**Ti2AlCu (Cmmm): adjusting the pressure to reach a given lattice parameter b**

Using VASP and PBEsol, we look for the pressure at which the calculated lattice parameter b of Ti2AlCu (Cmmm) equals 7.7051 Å, allowing a deviation of 0.0040 Å. Only 0, 2, 4 and 6 GPa are available as settings for the runs, and any answer must be chosen from among them.

The first calculation, at 0 GPa, yields 7.7351 Å. Our current result is too high, and we know that pressure usually shortens the lattice parameters. This tells us which side of the range to search, and the next run, with 4 GPa, gives 7.6825 Å.

A linear estimate from the last two runs puts the target at roughly 2.3 GPa. The nearest setting available is 2 GPa, which gives 7.7071 Å. The result is within the accepted tolerance, so we can stop.